# Searching over share of Cd replaced by Zn for a target mean nearest-neighbour distance in CdO (rock salt)

For CdO (rock salt), we look for the share of Cd replaced by Zn that gives a mean nearest-neighbour distance of 2.26 Å (within 0.01 Å). Calculations with r2SCAN in the unnamed code will tell us. Runs are possible at 0, 25, 50, 75 and 100 %, and at no other setting.

Our starting point is 75 %. There the value is 2.20 Å. That is too low. One run does not tell us which way to go. So we make a second run, at 25 %. It gives 2.31 Å. Draw a straight line through the last two runs. It reaches the target at about 48 %. The nearest available setting is 50 %. It gives 2.26 Å. The result lies within the tolerance. The search is over after three runs.

For reference, the next table repeats each run from the text above, in the sequence in which the runs were carried out.

```
share replaced (%),mean nearest-neighbour distance (Å)
75,2.20
25,2.31
50,2.26
```